At which strain along [1-100] under uniaxial stress does the uniaxial stress of SiGe2Sn (P3m1) come to 1.80 GPa, within 0.20 GPa? This was answered with GFN1-xTB calculations in tblite. Runs were possible only at -3, -1.5, +1.5 and +3 %.

The first run, at +3 %, gave 2.23 GPa.

The value so far was too high. Since more stretching needs more tensile stress, the next run used +1.5 %, which gave 1.13 GPa. No available setting satisfied the tolerance. The two neighbouring runs, +1.5 % and +3 %, enclosed 1.80 GPa between them. The nearer result belonged to +3 % (2.23 GPa), and linear interpolation indicated about +2.4 %.